### Selecting from crystals of three elements by volume per atom

Of 13 crystals of three elements, the aim was to identify one with a volume per atom of 31.9 Å³, to within 0.8 Å³. The volume per atom was obtained with SG4 in VASP, candidate by candidate.

For all candidates, the mean atomic mass had already been established. It is listed below.

```
candidate             mean atomic mass (u)
TaNb3B4 (Pm-3m)                       62.9
ZnSnTe2 (P-3m1)                      109.8
SrAs2O6 (P-31m)                       37.1
MgBeC (half-Heusler)                  15.1
LaLuSe3 (Pnma)                       110.2
CdPbAs2 (I-42d)                      117.4
ZnSnTe2 (R-3m)                       109.8
Ti3Ni2Mo (P4/mmm)                     59.5
Al2Ga3As5 (Imm2)                      63.8
MgAl2O4 (spinel)                      20.3
Cu2SiS3 (Cmc2_1)                      41.9
BiSbTe3 (C2/m)                       142.7
MgBe7C4 (P-43m)                       11.3
```

For crystals of three elements, a higher mean atomic mass had mostly coincided with a larger volume per atom in earlier results, so candidates were selected with this in mind.

1. The search began with ZnSnTe2 (P-3m1), which gave 26.2 Å³.
2. This was too low, so a crystal with a higher mean atomic mass was tried next: BiSbTe3, with a mean atomic mass of 142.7 u. It gave 31.5 Å³.

The search therefore ended with this crystal, which came within the tolerance of the target.